### Biaxial strain in the (0001) plane required for a given mean nearest-neighbour distance in Al2S3 (R-3c)

At which biaxial strain in the (0001) plane does the mean nearest-neighbour distance of Al2S3 (R-3c) reach 2.41 Å, within 0.01 Å? This is determined by calculations with SevenNet-l3i5 in SevenNet. The available settings are limited to 0, +1, +2 and +3 %.

A first run at 0 % gives 2.39 Å. Result so far: too low. It is known that stretching a crystal usually moves its atoms apart. Accordingly, +2 % was run next and gave 2.43 Å. The last two runs, joined by a straight line, put the target near +1.0 %. At +1 %, the nearest available setting, 2.41 Å is obtained. The result lies within the tolerance of the target, so the search was ended after three runs.